At which pressure does the volume per atom of PdTe2 (CdI2 type) reach 23.108 Å³, within 0.100 Å³? Answered by PBEsol calculations in SIESTA 5.4.2. The settings are limited to 0, 2, 4, 6 and 8 GPa.

First run at 6 GPa: 22.688 Å³. Pressure lowers the volume per atom. With the value too low, this points to 2 GPa, which gives 23.715 Å³.

A straight line through the last two results points to about 4.4 GPa. 4 GPa is the nearest setting and gives 23.134 Å³. Done: 4 GPa gives 23.134 Å³, close enough to 23.108 Å³, in three runs.